Which strain along [100] under uniaxial stress gives HfTaC2 (P2/m) the right density

We want to find the strain along [100] under uniaxial stress at which HfTaC2 (P2/m) has a density of 13.26 g/cm³, give or take 0.01 g/cm³. To get there, we run PBE in GPAW. The runs are limited to 0, +1.2, +2.4 and +3.6 %, with nothing in between.

First try: 0 %, which gives 13.44 g/cm³.
So far the result is too high. The physics helps here: stretching a crystal usually lowers its density. Following that, we pick +2.4 %, which comes out at 13.26 g/cm³.
So we're within the tolerance, and that ends the search.